Finding the pressure at which TiCoAs (half-Heusler) attains a chosen maximum zone-centre phonon frequency without LO shift

At what pressure does TiCoAs (half-Heusler) reach a maximum zone-centre phonon frequency without LO shift of 285.8 cm⁻¹, within 1.0 cm⁻¹? I addressed this with a series of PBE calculations in Quantum ESPRESSO 7.5. Calculations can be carried out only at the following settings: 0, 2.5, 5 and 10 GPa.

I started the search at 0 GPa, which gave 278.9 cm⁻¹. My first run, at an end of the range of settings, fell short of the target. With every remaining setting on one side of it, I continued with 5 GPa and obtained 294.2 cm⁻¹.

A straight line through the last two runs reaches the target at about 2.3 GPa. The nearest available setting is 2.5 GPa, which gave 286.3 cm⁻¹. With this value inside the tolerance, I stopped the search after three runs in total.

The table below lists all the runs described above in the order in which I carried them out.

| pressure (GPa) | max. phonon at Γ, no LO shift (cm⁻¹) |
|---|---|
| 0 | 278.9 |
| 5 | 294.2 |
| 2.5 | 286.3 |